### Search for the biaxial strain in the (001) plane that gives TiAlAs (Fdd2) a target mean nearest-neighbour distance

At which biaxial strain in the (001) plane does TiAlAs (Fdd2) have a mean nearest-neighbour distance of 2.7456 Å? A deviation of up to 0.0040 Å is accepted. The search uses PBE calculations run in SIESTA. Only the settings 0, +1.2, +2.4 and +3.6 % are available for runs.

At +1.2 %, the first run gives 2.6859 Å.

The last result was too low. It follows from physics that stretching a crystal usually moves its atoms apart. The search accordingly proceeds to +2.4 %. The run gives 2.7144 Å.

A linear estimate from the last two runs gives about +3.7 %. The closest setting available is +3.6 %. The run there gives 2.7430 Å.

This value is within the tolerance around the target of 2.7456 Å. The search is complete after three runs.

The table that follows records each run of the procedure above in its order of execution.

| strain (%) | mean nearest-neighbour distance (Å) |
|---|---|
| 1.2 | 2.6859 |
| 2.4 | 2.7144 |
| 3.6 | 2.7430 |